There are 11 crystals that contain germanium to choose from. The aim is a mean nearest-neighbour distance of 2.7689 Å, within 0.0300 Å. Candidates are calculated one after the other with rev-vdW-DF2 in VASP.

We know the mean atomic mass of each candidate in advance. The table shows these values.

```
candidate           mean atomic mass (u)
GeO (Pnma)                         44.31
MgGeTeSe (P-6m2)                   75.88
MgGeF4 (Pmn2_1)                    28.82
GaIn7GeSe7 (P3m1)                  93.68
Sc2GeSb2S7 (P-3m1)                 52.54
GeSn4Se8S2 (P3m1)                  82.89
GePbI2Cl2 (R-3m)                  100.75
GeSn2Se6 (C2/m)                    87.10
Ge2Te5SeC (P3m1)                   97.14
In3GeSbSe7 (P3m1)                  90.97
Ge2Sn2AsS2Cl (Pm)                  69.65
```

Earlier results for crystals that contain germanium show a pattern. Those with a higher mean atomic mass mostly have a larger mean nearest-neighbour distance. This guides our choice among them.

The first crystal tried is GeSn4Se8S2. The result is 2.6837 Å. This is below the target. A higher mean atomic mass should help. In3GeSbSe7 has a mean atomic mass of 90.97 u, and its result is 2.7562 Å. This value is close enough to 2.7689 Å. The search is complete after two runs.